Finding the share of Na replaced by K that gives NaBi2 (cubic Laves) the wanted lattice parameter a

The aim is to locate the share of Na replaced by K for which NaBi2 (cubic Laves) has a lattice parameter a of 9.43 Å, accurate to 0.01 Å, and UPET calculations at the PET-MAD-S 1.6 level serve this purpose. Only the settings 0, 6.25, 12.5 and 25 % are accessible to the calculations, which restricts the comparison to these points.

A calculation at 0 % provides the starting value of 9.38 Å. A value that is too low at the very end of the range leaves only the settings on one side to be tried, and the search accordingly moved to 12.5 %, where the result was 9.41 Å. A straight line through the last two runs reaches the target at about 20.8 %, and the nearest available setting, 25 %, gives 9.44 Å. This lies within the tolerance, and the search ended there.